The question is which of 12 crystals that contain sodium has a band gap of 4.3 eV, within 0.2 eV. I calculated the band gap with PBE in the unnamed plane-wave code, one candidate at a time. Here is the volume per atom for each candidate, taken from earlier calculations:

| candidate | structure | volume per atom (Å³) |
|---|---|---|
| NaBiO2 | C2/m | 18.074 |
| NaAu4Sb2 | R-3m | 23.422 |
| Na4Ca2CS2 | P4/mmm | 23.273 |
| Na2MgC2O6 | R-3 | 10.899 |
| NaLi2Cu3Cl6 | P31m | 21.550 |
| NaBiTe2 | R-3m | 33.664 |
| Cs2NaPb3I9 | P-3m1 | 52.038 |
| Na2PtO2 | Immm | 14.108 |
| NaCNO | R3m | 14.949 |
| NaTaO3 | R3c | 12.213 |
| NaSc3HgSbAs3 | R3m | 28.989 |
| NaGe2N3 | Cmc2_1 | 12.601 |

What helps here is that, in earlier results for crystals that contain sodium, a larger volume per atom has mostly come with a smaller band gap. So the volume per atom can guide which one to check.

The first calculation is for NaLi2Cu3Cl6. It gives 1.3 eV.

Too low. Moving to a smaller volume per atom, the next candidate is Na2MgC2O6 (10.899 Å³), which gives 4.5 eV.

This one meets the target of 4.3 eV, so the search ends here after two runs.